## Finding the biaxial strain in the (100) plane that gives ReMo3Se3S5 (Cm) a chosen mean nearest-neighbour distance

At which biaxial strain in the (100) plane does the mean nearest-neighbour distance of ReMo3Se3S5 (Cm) reach 2.427 Å, within 0.001 Å? Calculations with PBE+D3(BJ) in VASP answer this. Calculations are available only at the following settings: -2.4, -1.2, 0, +1.2 and +2.4 %.

At 0 %, the first calculation gives 2.424 Å.

The value so far is too low. Since stretching a crystal usually moves its atoms apart, the next setting should lie on the side this indicates, so we try +2.4 %. It gives 2.434 Å.

From a straight line through the two most recent results, the target lies at about +0.7 %. So the next run is at +1.2 %, the nearest available setting. It gives 2.429 Å.

The search ends without a matching setting. Between 0 % and +1.2 %, which lie next to each other, the result passes through 2.427 Å, but neither of them comes within the tolerance. Of the two, +1.2 % is closer, with 2.429 Å. Interpolating linearly, the target would be reached at about +0.7 %.